This page tracks a search: what biaxial strain in the (001) plane brings the minimum direct gap of Y2C3N6 (C2/m) to 4.30 eV, to within 0.01 eV? The calculations use HISS in the unnamed plane-wave code. The workflow accepts only -4.5, -3, -1.5 and 0 % as settings, so the answer has to come from this list.

At 0 %, the first calculation yields 4.35 eV. We begin at the edge of the range and get a value that is too high. This leaves one direction open, so we continue with -3 % and obtain 4.25 eV. From the last two runs, a linear estimate gives about -1.5 %. The nearest setting we can use is -1.5 %, and it gives 4.31 eV. This meets the target of 4.30 eV within the tolerance, which ends the search after three runs.